We want to find the pressure at which the lattice parameter a of TaNbSe5 (Amm2) reaches 4.9350 Å, within 0.0010 Å. To answer this, we run calculations with PBEsol in VASP. The calculations are possible at 0, 0.5, 1 and 1.5 GPa and at no other setting.

The first run, at 0 GPa, gives 4.9586 Å. So far the result is too high. We know that pressure usually shortens the lattice parameters. This points to 1 GPa, which yields 4.9424 Å. We fit a straight line to the last two runs and find the target at roughly 1.46 GPa. Running at 1.5 GPa, the nearest available setting, gives 4.9344 Å. This lies within the tolerance of the target, so the search ends after three runs.